The question was at which biaxial strain in the (11-20) plane the density of Zr3CN2 (P-3m1) came to 7.21 g/cm³, within 0.02 g/cm³. This was answered by PBEsol calculations in Quantum ESPRESSO. Settings available for the runs: -1.5, -0.75, 0, +0.75 and +1.5 %. Nothing in between could be run.

A first calculation at 0 % gave 7.16 g/cm³. Since the value was too low and stretching a crystal usually lowers its density, the setting was moved to -0.75 %. That run gave 7.24 g/cm³. The search stopped without success. Runs at the neighbouring settings -0.75 % and 0 % fell on either side of the target, 7.21 g/cm³, both outside the tolerance. -0.75 % was the closer, with 7.24 g/cm³. By linear interpolation the target corresponded to about -0.47 %.